Finding a target degree of spin polarisation near the Fermi level among crystals that contain vanadium

revTPSS calculations in VASP are used to find, among 13 crystals that contain vanadium, one with a degree of spin polarisation near the Fermi level of 44.61 %. A result within 4.00 % counts as a match. Candidates are calculated one by one. The crystal structures had been relaxed with PBE before these calculations.

Each candidate is listed below with its mean atomic mass, which is already known.

```
candidate                 mean atomic mass (u)
VInSi2S2 (P4mm)                           47.7
VSi2BiS2 (P4mm)                           63.4
VWO4 (Cmmm)                               49.8
VInSnC (P3m1)                             74.1
TiVO4 (I-4m2)                             27.1
VO2 (P4_2/mnm)                            27.6
VO2 (rutile)                              27.6
TiVO4 (Cmmm)                              27.1
Zr2VPd3Si3 (Amm2)                         70.8
VGaSiC (P3m1)                             40.2
VBiN2F2 (Cmmm)                            54.3
SrVO3 (cubic perovskite)                  37.3
Zr2VIr3Si3 (Amm2)                         99.4
```

Within crystals that contain vanadium, the degree of spin polarisation near the Fermi level is mostly lower where the mean atomic mass is higher. Earlier results show this trend. It guides which candidate comes next.

The search starts with VSi2BiS2. The result is 35.01 %.

Below the target. The search turns to VBiN2F2, whose mean atomic mass is 54.3 u, a lower value. Its result is 3.10 %.

The run for VBiN2F2 went the wrong way. The mean atomic mass evidently does not settle the outcome by itself. Since the value falls short, we turn to VO2 (P4_2/mnm), with a lower mean atomic mass of 27.6 u. The result is 99.82 %.

By a straight line through the last two results, the target lies at a mean atomic mass of about 42.8 u. Among those not yet calculated, VGaSiC is closest, with 40.2 u. Its result is 42.49 %.

That is close enough to 44.61 %. This crystal is the one looked for.